## Screening crystals that contain sulfur for a target band gap

This study searches among 10 crystals that contain sulfur for one with a band gap of 0.5 eV, to within 0.1 eV, calculating candidates one by one with G0W0@PBE in VASP 6.6.1. Structural relaxation was carried out in advance with PBE, and the values were calculated for those structures.

Each candidate's mean atomic mass, which is already available, is given in the table below.

| candidate | structure | mean atomic mass (u) |
|---|---|---|
| Hf2As2S | P-3m1 | 107.78 |
| WSO6 | R-3 | 38.99 |
| CaS | zinc blende | 36.07 |
| Zn2SeS | P3m1 | 60.45 |
| SnS2 | I-42d | 60.94 |
| KYS2 | R-3m | 48.03 |
| NaS | P6_3/mmc | 27.52 |
| Y3BePS4 | P-43m | 48.33 |
| BeSO4 | I-4 | 17.51 |
| LiAlS2 | P3m1 | 24.51 |

Among crystals that contain sulfur, a higher mean atomic mass has mostly gone together with a smaller band gap in earlier results, and the search uses this as a guide.

We begin with LiAlS2, for which the calculation gives 3.2 eV. The value is above the target. The next candidate therefore has a higher mean atomic mass: KYS2, at 48.03 u, gives 3.8 eV. The calculation for KYS2 did not follow the rule of thumb, as its result lies further from the target. The mean atomic mass is thus only a rough guide, and the search proceeds. To bring the value down toward the target, we move to a higher mean atomic mass with Zn2SeS, whose mean atomic mass is 60.45 u. Its result is 2.4 eV. The result lies above the target, so the next choice is SnS2, with a higher mean atomic mass of 60.94 u. This gives 3.1 eV. The result for SnS2 moved away from the target, contrary to the rule of thumb, so the mean atomic mass is evidently not all that counts. The search continues. Since the last result is too high, Hf2As2S is chosen next for its higher mean atomic mass of 107.78 u. The calculation gives 0.5 eV. This crystal meets the requirement, and the search is complete after five runs.